The task is to find which of 9 films with (100) faces that contain calcium has a surface energy of 0.328 J/m², within 0.040 J/m². The surface energy is calculated one candidate at a time with PET-OMat-S in UPET.

From earlier calculations, the mean nearest-neighbour distance of each candidate is already known:

```
candidate      crystal structure    film  mean nearest-neighbour distance (Å)
SrCa5(100)                  C2/m   6.5 Å                                 3.79
CaMnBi2(100)              P4/nmm   6.8 Å                                 2.97
CaCo2Si2(100)             I4/mmm   9.6 Å                                 2.40
CaPd2Ge2(100)             I4/mmm   8.7 Å                                 2.61
Ba2Ca5(100)                 C2/m  13.1 Å                                 3.89
CaAg(100)                   Cmcm   6.1 Å                                 3.01
CaFe2AsP(100)               I4mm   7.8 Å                                 2.35
Ca2ZnN2(100)              I4/mmm   8.9 Å                                 2.03
Ca3Au(100)                  Pnma   7.8 Å                                 3.17
```

Among films with (100) faces that contain calcium, a larger mean nearest-neighbour distance has mostly gone with a lower surface energy in earlier results. I used that to guide the choice.

For the first run I took CaMnBi2(100), and the result is 0.519 J/m².

That is too high, so the next candidate should have a larger mean nearest-neighbour distance: CaAg(100), with a mean nearest-neighbour distance of 3.01 Å. It gives 0.590 J/m².

This time the rule of thumb failed: CaAg(100) ended up further from the target. Clearly there is more to it than the mean nearest-neighbour distance, but the search continues. As the result exceeds the target, we turn to a crystal with a larger mean nearest-neighbour distance, namely Ca3Au(100) (3.17 Å), which yields 0.454 J/m².

This is more than the target, which points toward a larger mean nearest-neighbour distance. SrCa5(100), with 3.79 Å, gives 0.352 J/m².

That is close enough to 0.328 J/m², so the search stops with this crystal.